The aim is to find the pressure that brings the lattice parameter c of Re2Mo2SeS7 (P3m1) to 24.366 Å, to within 0.020 Å. Each run is a calculation with r2SCAN+D3(BJ) in the unnamed code. Calculations are available only at 0, 0.5, 1 and 1.5 GPa.

The search begins at 1.5 GPa, which gives 23.933 Å. The value found up to this point is too low. Pressure usually shortens the lattice parameters, so the search moves to 1 GPa, where the result is 24.061 Å.

A linear estimate from the two latest runs gives about −0.19 GPa. Running at 0 GPa, the closest available setting, yields 24.378 Å. The target is reached within the tolerance, and the search finishes here.

The runs are listed here in the order in which they were made.

```
pressure (GPa)   c (Å)
1.5             23.933
1               24.061
0               24.378
```